We look for the share of Ba replaced by Pb that brings the volume per atom of BaTe (rock salt) to 38.145 Å³. A deviation of 0.400 Å³ is allowed. The method is PBEsol, in Quantum ESPRESSO. We can run the calculation at 0, 25, 50, 75 and 100 % only.

Start at 25 %. The result is 40.050 Å³.

The value is above the target. The direction is not yet known. A second run at 0 % gives 41.950 Å³.

The last two runs give a straight line. It reaches the target at about 50 %. We run at 50 %, the nearest setting, and get 37.956 Å³.

This is within the tolerance. The search ends.